**Tuning the minimum optical phonon frequency of TiAl (P4/mmm) by pressure**

Calculations with PBEsol in VASP are used to find the pressure at which TiAl (P4/mmm) attains a minimum optical phonon frequency of 296.3 cm⁻¹, to within 1.0 cm⁻¹. Runs can be carried out at 0, 3, 6 and 9 GPa, and at no other setting.

Starting at 0 GPa, the calculation returns 271.6 cm⁻¹.

The value from the first run, made at the end of the available range, is too low. The search accordingly moves to the settings that remain on one side, beginning with 6 GPa, which gives 289.2 cm⁻¹.

A linear estimate from the last two results places the target near 8.4 GPa. The closest setting available, 9 GPa, yields 296.9 cm⁻¹.

This satisfies the tolerance, which concludes the search.